At which share of Sn replaced by Si does the Debye temperature of SnO2 (rutile) reach 634 K, within 30 K? This section answers the question with PET-OMAD-S calculations in UPET 0.3.1. Calculations are available only at 25, 50, 75 and 100 %.

Beginning at 100 %, the calculation returns 1148 K.

A value that is too high at the extreme setting of the range leaves only one direction open. The search continued with 50 % and obtained 632 K. This meets the target 634 K within the tolerance, and no further run is needed.